### Finding a crystal with a given transverse speed of sound among crystals that contain silicon

The target is a transverse speed of sound of 3.149 km/s, with a tolerance of 0.100 km/s, and the candidates are 10 crystals that contain silicon. Their transverse speed of sound is calculated one by one with PW91 in SIESTA.

The known values of the mean atomic mass for the candidates are collected in the following table.

| candidate | structure | mean atomic mass (u) |
|---|---|---|
| CrSi2 | P6_422 | 36.06 |
| RuSi | P2_13 | 64.58 |
| MgSiP2 | I-42d | 28.58 |
| LuIn2Si | P4/mmm | 108.17 |
| SiSn | P3m1 | 73.40 |
| SiSn | wurtzite | 73.40 |
| MgSiN2 | I-42d | 20.10 |
| Si3Ge5 | P-43m | 55.93 |
| Mo3Si | Pm-3n | 78.98 |
| Ni3Si | Cu3Au type | 51.04 |

The choice was guided by a trend seen in earlier results for crystals that contain silicon, namely that a higher mean atomic mass mostly comes with a lower transverse speed of sound.

Starting with CrSi2, the calculated transverse speed of sound is 5.465 km/s. This is too high, so a crystal with a higher mean atomic mass is tried next: LuIn2Si, whose mean atomic mass is 108.17 u. It gives 1.756 km/s. The last two results define a straight line that reaches the target at a mean atomic mass of about 81.09 u. Of the candidates not yet calculated, Mo3Si (78.98 u) is closest, and its result is 3.787 km/s. Within the three runs that were made, no crystal reached the target. The remaining window for the mean atomic mass, bounded by 78.98 u below and 108.17 u above, follows from the results and from the rule that directed the search, and none of the untried candidates lies inside it. The nearest value obtained was that of Mo3Si, 3.787 km/s.